This section searches 11 crystals with the zinc-blende structure for a density of 5.331 g/cm³, with a tolerance of 0.100 g/cm³. The density is calculated for each candidate in turn, with HF in VASP.

The mean atomic mass of each candidate is already known and is listed below:

| candidate | mean atomic mass (u) |
|---|---|
| BeTe | 68.3 |
| GaP | 50.3 |
| CdS | 72.2 |
| SiC | 20.0 |
| InAs | 94.9 |
| InP | 72.9 |
| SnSe | 98.8 |
| CdTe | 120.0 |
| MgS | 28.2 |
| ZnS | 48.7 |
| BP | 20.9 |

Among crystals with the zinc-blende structure, a higher mean atomic mass has mostly gone with a higher density in earlier results, and the search uses this as a guide.

The calculation for ZnS, the first candidate, gives 3.725 g/cm³. Since the value is too low, the search turns to a higher mean atomic mass, choosing SnSe (98.8 u). It gives 3.932 g/cm³. That is too low, so a crystal with a higher mean atomic mass comes next: CdTe, whose mean atomic mass is 120.0 u. It gives 5.380 g/cm³. This is the crystal the search was looking for, found after three runs.